The question was which of 12 crystals that contain molybdenum had a transverse speed of sound of 2.920 km/s, within 0.080 km/s. We calculated the transverse speed of sound one candidate at a time, with r2SCAN in the unnamed plane-wave code.

Each candidate had a mean nearest-neighbour distance from previous calculations. These values are listed below.

\begin{tabular}{lr}
\hline
candidate & mean nearest-neighbour distance (Å) \\
\hline
Ta2Mo3 (R-3m) & 2.7379 \\
Li5MoAs2N (P4/mmm) & 2.2248 \\
TaWMo2 (Heusler) & 2.7589 \\
NbMo (CsCl type) & 2.7879 \\
Nb3MoN4 (P-6m2) & 2.1896 \\
WMo2Si6 (C222) & 2.5549 \\
CoRuMo2 (P4/mmm) & 2.6400 \\
NbMo3 (P2/m) & 2.7472 \\
TiMoC (I-4m2) & 2.0370 \\
Ti2MoN3 (I4/mmm) & 2.1092 \\
NbMo (Cmmm) & 2.7680 \\
MoAs (NiAs type) & 2.5529 \\
\hline
\end{tabular}

The choice followed earlier results for crystals that contain molybdenum. In these, the transverse speed of sound was mostly lower where the mean nearest-neighbour distance was larger.

The first candidate was TiMoC. Its transverse speed of sound came out as 3.889 km/s. The result was above the target. We chose MoAs, whose mean nearest-neighbour distance was larger at 2.5529 Å. It gave 3.728 km/s. Above the target. A crystal with a larger mean nearest-neighbour distance was needed. We took NbMo (CsCl type) (2.7879 Å), which gave 2.881 km/s. The crystal matched the target. We stopped here.